Matching a required density among crystals of four elements

Which of 12 crystals of four elements reaches a density of 8.1 g/cm³, within 0.3 g/cm³? Candidates are calculated one after another with PET-OMat-S in UPET. Mean atomic mass is already known for each candidate:

| candidate | structure | mean atomic mass (u) |
|---|---|---|
| CuRuTeSe | R3m | 93 |
| FePb2BiO6 | P4/mmm | 78 |
| TaNbCN | P6_3mc | 75 |
| AlGa2PN2 | P3m1 | 38 |
| Al2In3SbAs4 | Cm | 82 |
| GaIn3SbP3 | Pmm2 | 79 |
| SrYCoO4 | Cmmm | 43 |
| Al7SbAs3P3 | P1 | 45 |
| In3TlBi2Sb2 | Cm | 151 |
| Sc2MnFeO6 | Fm-3m | 30 |
| Sr2Au2BiP | Amm2 | 135 |
| ZnAlPdPt5 | I2_12_12_1 | 147 |

In earlier results for crystals of four elements, the mean atomic mass and the density mostly rise together. A candidate with a higher mean atomic mass is therefore expected to have a higher density. The first candidate is Al7SbAs3P3, with a density of 3.2 g/cm³. The value is too low. CuRuTeSe, whose mean atomic mass is higher at 93 u, gives 8.1 g/cm³. This is close enough to 8.1 g/cm³. The crystal sought has been found after two runs.